### Among crystals of two elements: a crystal with a specified mean nearest-neighbour distance

Target: a mean nearest-neighbour distance of 2.5742 Å, within 0.0500 Å, among 11 crystals of two elements. Each candidate is calculated in turn using PBEsol in the unnamed code.

The candidates are listed below with their mean atomic mass, which is already known.

| candidate | mean atomic mass (u) |
|---|---|
| NbIn (R-3m) | 104 |
| Au3Pt2 (R-3m) | 196 |
| Ti5Ir3 (P4/mmm) | 102 |
| CoF2 (rutile) | 32 |
| Sc2Ge (P6_3/mmc) | 54 |
| SnS2 (Fd-3m) | 61 |
| Sc2C (Fd-3m) | 34 |
| V7Fe (I4/mmm) | 52 |
| Si7Sn (Amm2) | 39 |
| SrN6 (Fddd) | 25 |
| EuC6 (P6_3/mmc) | 32 |

The choice is guided by earlier results for crystals of two elements: where the mean atomic mass is higher, the mean nearest-neighbour distance is mostly larger too.

Candidate one is EuC6: 1.6241 Å. The result falls short, so a higher mean atomic mass is tried: NbIn, at 104 u, gives 2.9116 Å. A linear estimate from the last two results places the target near a mean atomic mass of 85 u. The closest remaining candidate is Ti5Ir3, at 102 u, which gives 2.6673 Å. That is too high. The next candidate has a lower mean atomic mass: SnS2 (61 u), which gives 2.5726 Å. That matches the target of 2.5742 Å within the tolerance, so this is the crystal looked for, found after four runs.